I want the strain along [0001] under uniaxial stress at which GaIn2As2P (P3m1) has a volume per atom of 25.96 Å³, to within 0.02 Å³. The runs are r2SCAN calculations in GPAW. The settings available to me are 0, +1, +2 and +3 %, and no others.

Run 1, at +3 %, gives 26.11 Å³. Stretching a crystal usually gives it more volume. With the current value too high, that points me to +1 %, and the run there gives 25.81 Å³. A straight line through the last two runs reaches the target at about +2.0 %. The nearest available setting is +2 %, which gives 25.96 Å³. This is close enough to 25.96 Å³, and the search ends.

For reference, here are all the runs, in the order I ran them.

```
strain (%)	volume per atom (Å³)
3	26.11
1	25.81
2	25.96
```